Using PBEsol in GPAW, I searched for the biaxial strain in the (110) plane that brings the volume per atom of InBi (zinc blende) to 38.45 Å³, within 0.06 Å³. The settings are limited to 0, +1, +2 and +3 %, so any run has to use one of them.

At 0 %, the first run gave 37.63 Å³. At this point the result was too low. It is known that stretching a crystal usually gives it more volume, and that told me which side to search on. The next setting was +2 %, with a result of 38.43 Å³. Since this lies within the tolerance, no further runs were needed. The search took two runs in total.